Target: a mean nearest-neighbour distance of 2.58 Å ± 0.02 Å. Candidates: 13 crystals that contain zinc. Method: PBE, VASP, one candidate per run.

Below is the known mean atomic mass of every candidate.

| candidate | structure | mean atomic mass (u) |
|---|---|---|
| MgZn5Se6 | Cm | 68.75 |
| Zn3Pt4Si3 | P2/m | 106.07 |
| Mg2Zn3SeS4 | R3m | 45.20 |
| ZnCdTe2 | P4/mmm | 108.25 |
| Mn2ZnPt | P4mm | 92.58 |
| Na2ZnGe | Cmcm | 46.00 |
| Zn3Ni3Sn2 | Pmm2 | 76.20 |
| Zn3HgSe2S2 | Cm | 77.35 |
| ZnGaInTe4 | I-4 | 108.62 |
| Zn3In | Pmm2 | 77.74 |
| Zn5CuO6 | P31m | 40.54 |
| Zn5Te4S | R3m | 86.94 |
| Mn3Zn2Tl | P4/mmm | 83.33 |

Within crystals that contain zinc, the mean atomic mass and the mean nearest-neighbour distance have so far tended to rise together, those with a higher mean atomic mass mostly having a larger mean nearest-neighbour distance. This informs the selection. First to be calculated is MgZn5Se6, with 2.49 Å. This is too low, so a crystal with a higher mean atomic mass is taken next: Zn3HgSe2S2, with 77.35 u. It gives 2.44 Å. Zn3HgSe2S2 does not follow the working rule: its result lies further from the target. The mean atomic mass cannot be the whole story, so the search proceeds. Since the value lies below the target, Mn2ZnPt is chosen for its higher mean atomic mass of 92.58 u. Its result is 2.64 Å. On a linear estimate the target corresponds to a mean atomic mass of about 88.01 u. Among those left, Zn5Te4S lies closest with 86.94 u. Its result is 2.58 Å. The value 2.58 Å for Zn5Te4S satisfies the target of 2.58 Å, which ends the search after four runs.